**Tuning the transverse strain of Nb3AlPtMo3 (R3) by strain along [0001] under uniaxial stress**

My aim in this section is to find the strain along [0001] under uniaxial stress at which Nb3AlPtMo3 (R3) attains a transverse strain of −0.509 %, to within 0.070 %. The calculations were done with PBE, using GPAW 26.7.0. The available data are limited to the settings -2, -1, +1 and +2 %.

A first calculation at −2 % yields 0.722 %. The value so far is too high. Since a crystal that is stretched in one direction usually shrinks across it, I move to −1 %, which gives 0.361 %. Drawing a straight line through the two most recent points, I expect the target at about +1.4 %. The nearest setting I can use is +1 %, giving −0.348 %. The direction was right, the distance too small. Going on to +2 %, I find −0.701 %. I have to conclude that none of the available settings is within the tolerance. The results for the neighbours +1 % and +2 % bracket the target of −0.509 %. Of these, +1 % comes closest, giving −0.348 %. A straight line through the two results would meet the target at roughly +1.5 %.